Task: find the share of Si replaced by C at which the volume per atom of Si3Ge5 (P-43m) reaches 14.75 Å³, within 0.40 Å³. Each trial is a PET-OMat-S calculation in UPET. For this exercise, the available settings are limited to 0, 33.3, 66.7 and 100 %.

The search begins at 66.7 %, which gives 17.08 Å³. Next, to find out which way to move from a value that is too high, we run at 0 %: 22.39 Å³. From a linear estimate based on the last two runs, the target lies near 96 %. The closest setting we can use is 100 %, giving 14.71 Å³. Since this is within the tolerance, no further runs are needed. In total the search took three runs.

Below, each run appears in the order it was made.

```
share replaced (%)  volume per atom (Å³)
66.7                               17.08
0                                  22.39
100                                14.71
```